**Thickness of a hydrogen-capped film with (110) faces as a control parameter for the electron affinity of Si (diamond)**

The aim was to identify the thickness of a hydrogen-capped film with (110) faces at which Si (diamond) has an electron affinity of 3.865 eV, within 0.030 eV. To this end, PBEsol calculations were carried out with Quantum ESPRESSO. The search is limited to the values 3.8, 7.7, 11.5 and 15.4 Å, at which calculations can be performed.

The first calculation, performed at 7.7 Å, yielded 3.630 eV.

A second run at 3.8 Å was made to determine the direction, since the first value was too low. It yielded 3.038 eV.

As the last step had been taken in the wrong direction, the setting was changed to 11.5 Å on the opposite side, where 3.795 eV was obtained.

Since the previous change was insufficient though correct in direction, the next run was made further on, at 15.4 Å, yielding 3.863 eV.

The deviation from the target of 3.865 eV is smaller than the tolerance, and the search was stopped at this point.